### CoNi3Cu8 (Pm-3m): adjusting the biaxial strain in the (110) plane to reach a given mean nearest-neighbour distance

In this exercise we ask at which biaxial strain in the (110) plane the mean nearest-neighbour distance of CoNi3Cu8 (Pm-3m) reaches 2.355 Å, within 0.002 Å. We answer the question with PBE calculations in VASP. You are limited to the settings -3.6, -2.4, -1.2 and 0 %, and no runs can be made at values in between.

As a starting point we take -1.2 %, and the result is 2.370 Å.
Our current result is too high, and we know that stretching a crystal usually moves its atoms apart. This tells us which side of the range to search, and the next run, with -2.4 %, gives 2.355 Å.
The value 2.355 Å at -2.4 % meets the target, so we stop here, having made two runs.